A longitudinal speed of sound of 5.5 km/s, within 0.1 km/s, is sought among 12 crystals that contain nickel. The longitudinal speed of sound of each candidate is obtained separately from a PET-OMat-S calculation in UPET 0.3.1.

The mean atomic mass of every candidate is already known and is listed below.

| candidate | mean atomic mass (u) |
|---|---|
| Nb3Co2NiRu6 (Pmm2) | 88.5 |
| GdNiSb (half-Heusler) | 112.6 |
| NiIrRu (P3m1) | 117.3 |
| Al8Fe4Co3Ni (Pm-3m) | 42.2 |
| AlCoNiPt (Pmmm) | 84.9 |
| NiPt4Mo2Si5 (Pm) | 97.6 |
| NiCuSbAs (P3m1) | 79.7 |
| Al6NiCu2 (P-3m1) | 38.6 |
| Al2NiRh (P4/mmm) | 53.9 |
| NbGaNi2 (P4/mmm) | 70.0 |
| Fe7Ni (Cmmm) | 56.2 |
| Al3NiAgIr (P4mm) | 73.3 |

For crystals that contain nickel, earlier calculations indicate that where the mean atomic mass is higher, the longitudinal speed of sound is mostly lower. This trend steers the search.

The first candidate is Al2NiRh, with a calculated longitudinal speed of sound of 6.2 km/s.

As the result is too high, the search moves to a higher mean atomic mass and takes Al3NiAgIr (73.3 u), which comes out at 5.1 km/s.

The last two results, taken on a straight line, point to a mean atomic mass of about 66.2 u, so NbGaNi2 is chosen, whose mean atomic mass of 70.0 u is closest among those left. It gives 5.5 km/s.

The value is close enough to the target of 5.5 km/s, so the search ends with this crystal.